For AlGaGeO5 (Pc), the share of Ge replaced by Si is varied until the volume per atom reaches 12.256 Å³, within 0.030 Å³. Each value comes from MACE-MPA-0 in MACE. Only the settings 0, 25, 50, 75 and 100 % are available for runs.

Starting at 50 %, the result is 12.036 Å³.

Too low, but one run alone gives no direction. A second run at 100 % gives 11.604 Å³.

A linear estimate from the last two points puts the target near 25 %. We run at 25 %, the closest setting, and get 12.107 Å³.

A straight line through the last two runs reaches the target at about 3 %. The nearest available setting is 0 %, which gives 12.271 Å³.

That is close enough to the target of 12.256 Å³, and no further runs are needed.